# Search for the biaxial strain in the (0001) plane that gives BaTiO3 (R3m) a target in-plane stress

At which biaxial strain in the (0001) plane does BaTiO3 (R3m) have an in-plane stress of −11.09 GPa? A deviation of up to 0.90 GPa is accepted. The search uses MACE-MPA-0 calculations run in MACE. Only the settings -3, -1.5, +1.5 and +3 % are available for runs.

The search starts at +1.5 %. The result is 3.88 GPa.

Status: the value is too high. Known relation: more stretching needs more tensile stress. Next setting: −3 %. Result: −10.55 GPa.

The target of −11.09 GPa is met within the tolerance. The search stops here.